## Searching crystals that contain tantalum for a wanted minimum direct gap

We're looking through 12 crystals that contain tantalum for a minimum direct gap of 5.39 eV, with a tolerance of 0.10 eV. The minimum direct gap of each candidate is calculated with mBJ in VASP 6.6.1 as we go. One thing to keep in mind is that the structures were relaxed beforehand with a different method, r2SCAN. What we have to start with is the mean atomic mass of each one:

| candidate | structure | mean atomic mass (u) |
|---|---|---|
| Li7TaO6 | R3 | 23.25 |
| TaAlPb2O6 | Pmm2 | 71.83 |
| Rb3TaO8 | I-42m | 47.11 |
| ScTaO4 | Cmc2_1 | 48.32 |
| Cs3TaO8 | I-42m | 58.97 |
| LaTa2AlO8 | C2 | 54.65 |
| Na3TaO8 | I-42m | 31.49 |
| K3TaO8 | I-42m | 35.52 |
| Sr2TaAlO6 | P4/mmm | 47.92 |
| Y3Ta2Al3O14 | C2 | 42.43 |
| TaPb2BiO6 | Pmm2 | 90.03 |
| Sr2TaInO6 | Fm-3m | 56.70 |

So for crystals that contain tantalum, earlier results say the mean atomic mass and the minimum direct gap mostly move in opposite directions. A higher mean atomic mass tends to mean a smaller minimum direct gap, and we pick on that basis. We start with Sr2TaInO6, whose minimum direct gap comes out as 5.59 eV. The result exceeds the target, and the search turns to a higher mean atomic mass. The choice is Cs3TaO8, at 58.97 u, which yields 5.39 eV. That matches 5.39 eV, so the search ends here after two runs.